# Finding the thickness of a film with (001) faces that sets the minimum direct gap of Hg (bcc)

Target: a minimum direct gap of 1.65 eV ± 0.05 eV for Hg (bcc). Setting varied: thickness of a film with (001) faces. Method: PBE in Quantum ESPRESSO. Runs are available only at 3.8, 5.7, 7.6 and 9.4 Å.

Run 1 at 5.7 Å: 2.06 eV.

Since the result lies above the target and the direction of change is not yet known, a second run follows at 9.4 Å: 1.68 eV. This is within the tolerance, and the search ends.